Screening crystals of two elements for a given longitudinal speed of sound

This brief looks among 9 crystals of two elements for one with a longitudinal speed of sound of 3.26 km/s, with a tolerance of 0.08 km/s. Runs use MACE-MPA-0 in MACE, one candidate at a time. Known mean nearest-neighbour distances from earlier calculations, one per candidate:

```
candidate,structure,mean nearest-neighbour distance (Å)
AgPt3,Cu3Au type,2.82
PdIr,P4/mmm,2.74
GaPt7,Fm-3m,2.80
CaSn3,Cu3Au type,3.38
TaW6,C2/m,2.74
Al9Ni,P-6m2,2.72
CdS,wurtzite,2.57
PaN,NiAs type,2.50
ReMo4,C2/m,2.71
```

For crystals of two elements, earlier results show mean nearest-neighbour distance and longitudinal speed of sound mostly moving in opposite directions: a larger mean nearest-neighbour distance usually means a lower longitudinal speed of sound. I pick candidates accordingly. The first candidate is CdS, and its longitudinal speed of sound comes out as 3.94 km/s. That is too high, so I turn to a crystal with a larger mean nearest-neighbour distance: PdIr, at 2.74 Å. It gives 4.91 km/s. The result of PdIr moved away from the target, against the rule of thumb, so the mean nearest-neighbour distance is not all that counts. Being above the target, this pointed towards a larger mean nearest-neighbour distance, so I took CaSn3 next, with a mean nearest-neighbour distance of 3.38 Å, and got 3.30 km/s. That puts it within the tolerance of the target, so this is the crystal sought, found after three runs.